At which strain along [100] under uniaxial stress does the volume per atom of Sr2Fe2S2OF2 (I4/mmm) come to 17.149 Å³, give or take 0.009 Å³? We answer this with PET-OMat-S runs in UPET. The available settings are limited to -1, 0, +1 and +2 %, and the answer must be sought among these.

First run at 0 %: 17.084 Å³.

The value so far is too low. Since stretching a crystal usually gives it more volume, the next run uses +1 %, which gives 17.146 Å³. That is within the tolerance, so the search stops here after two runs.